The goal is to find, among 10 crystals that contain chlorine, a crystal whose refractive index is 1.685 to within 0.010. The refractive index was computed with PBEsol in Quantum ESPRESSO, candidate by candidate. For the geometries, I used structures that had already been relaxed with PBE, a different method.

The table below lists the band gap of each candidate, as known from earlier calculations.

```
candidate  structure  band gap (eV)
CsRbICl         P4mm          3.975
KCl        rock salt          4.898
CdHClO        P6_3mc          2.312
CaCl2           Pnnm          5.247
Rb2PtCl6       Fm-3m          1.844
KTlCl2        P4/mmm          2.752
TlCl       rock salt          2.427
Cs3BrCl2       P-3m1          4.533
CsCaBrCl2     P4/mmm          4.748
KClO3            R3m          5.160
```

Looking at earlier results for crystals that contain chlorine, those with a larger band gap tend to have a lower refractive index. I used that to pick candidates.

1. Starting with KTlCl2, the calculated refractive index is 1.819.
2. Too high. Moving to a larger band gap, the next candidate is Cs3BrCl2 (4.533 eV), which gives 1.687.

This one meets the target of 1.685, so the search ends here after two runs.